There are 10 crystals of four elements. We need one with a maximum zone-centre phonon frequency without LO shift of 311 cm⁻¹ within 20 cm⁻¹. Each candidate is run separately with SevenNet-l3i5+D3(BJ) in SevenNet.

Earlier calculations give the bulk modulus of each candidate:

```
candidate	bulk modulus (GPa)
Mg2HfTiO6 (R3)	157.21
Cd3Bi2S2Cl8 (C2/m)	31.67
InCu2BSe4 (I-4)	70.50
Li2MgSb2O7 (I4/mmm)	110.56
Sc2AlInO6 (P-6m2)	174.84
Hf2SiGeO8 (I-4)	235.41
HfTiPb2O6 (P4mm)	125.15
GaIn3Se3S (Pm)	30.21
GaInSeS (Pm)	32.77
AlGaB2N4 (Amm2)	257.16
```

Earlier results on crystals of four elements are used here. In that group, the maximum zone-centre phonon frequency without LO shift is mostly higher where the bulk modulus is higher.

Run 1 is Hf2SiGeO8. The maximum zone-centre phonon frequency without LO shift comes out at 829 cm⁻¹. The result is above target. We move to a lower bulk modulus and pick InCu2BSe4 (70.50 GPa). Result: 555 cm⁻¹. Too high. We choose GaIn3Se3S, with a lower bulk modulus of 30.21 GPa. It gives 281 cm⁻¹. Linear estimate from the last two results: bulk modulus near 34.62 GPa. Closest remaining candidate: GaInSeS, at 32.77 GPa. Result: 302 cm⁻¹. This is the crystal that was looked for. The search ends after four runs.